This search looks for a crystal with a formation energy of -0.45 eV/atom, within 0.09 eV/atom, among 10 crystals of space group R3 that contain tin. Each candidate is calculated separately with r2SCAN as implemented in VASP. The mean nearest-neighbour distance of each candidate is known from earlier calculations and is listed below.

```
candidate,mean nearest-neighbour distance (Å)
SnBiPS6,2.358
TiCo2SnO6,1.973
MgCdSn2O6,2.068
Si4GeSn3,2.490
GaCuSn2O6,2.012
TiCd2SnO6,2.028
Ru4Si3Sn,2.438
MgCdGeSnO6,1.969
Mg2GeSnO6,1.951
Si5Ge2SnC4,2.012
```

Within crystals of space group R3 that contain tin, earlier results associate a larger mean nearest-neighbour distance mostly with a higher formation energy, which guides the choice.

1. For the first candidate, MgCdGeSnO6, the formation energy comes out as -1.96 eV/atom.
2. This is below the target, so a crystal with a larger mean nearest-neighbour distance is taken next: Ru4Si3Sn, with a mean nearest-neighbour distance of 2.438 Å. It gives -0.41 eV/atom.

This lies within the tolerance, which identifies this crystal as the one sought.